Which of 15 crystals that contain sulfur has a density of 6.3 g/cm³ within 0.1 g/cm³? To answer this, the density was calculated candidate by candidate using r2SCAN+D3(BJ) in VASP. For all candidates, the mean atomic mass is already known and is given in the following table.

| candidate | structure | mean atomic mass (u) |
|---|---|---|
| MoSnS4 | P-6m2 | 57 |
| Bi3SbTe5S | Cm | 142 |
| WMo3Se2S6 | Imm2 | 68 |
| Hf2Sn2Te5S3 | Pm | 111 |
| Bi6Te3Se4S2 | Cm | 134 |
| Ti2ReWS8 | Pmm2 | 60 |
| TaNbTe2S2 | P3m1 | 99 |
| NbSnS4 | P3m1 | 57 |
| ReW3S8 | P-6m2 | 83 |
| HfTiSn2Se3S5 | Pm | 72 |
| Ga4Se3S | P3m1 | 68 |
| InBiTeS2 | Pm | 103 |
| W4TeSe4S3 | P3m1 | 106 |
| CS2 | rutile | 25 |
| HfMo3S8 | P-6m2 | 60 |

Earlier results for crystals that contain sulfur show that those with a higher mean atomic mass mostly have a higher density. This trend guided the choice of candidates.

1. The search starts with Bi6Te3Se4S2, which gives 7.4 g/cm³.
2. The result is too high. The next candidate, Hf2Sn2Te5S3, has a lower mean atomic mass (111 u) and gives 6.3 g/cm³.

With this result within the tolerance, the search is complete. It required two runs.